A worked example: biaxial strain in the (0001) plane and the volume per atom of Ti6GaAs (P-6m2)

Our question: at what biaxial strain in the (0001) plane does the volume per atom of Ti6GaAs (P-6m2) reach 15.112 Å³, within 0.040 Å³? We answer it with PBEsol calculations in GPAW. We can only run the calculation at a fixed set of settings. These are -2, -1, 0, +1 and +2 %.

First try: 0 %. This gives 15.515 Å³.

Physics tells us that stretching a crystal usually gives it more volume. The value is too high, so we step to −1 %. The result is 15.313 Å³.

Draw a straight line through the last two runs. It reaches the target at about −2.0 %. The nearest available setting is −2 %. It gives 15.110 Å³.

This is close enough to the target of 15.112 Å³. We stop here.

For reference, the next table repeats each run from the text above, in the sequence in which the runs were carried out.

| strain (%) | volume per atom (Å³) |
|---|---|
| 0 | 15.515 |
| −1 | 15.313 |
| −2 | 15.110 |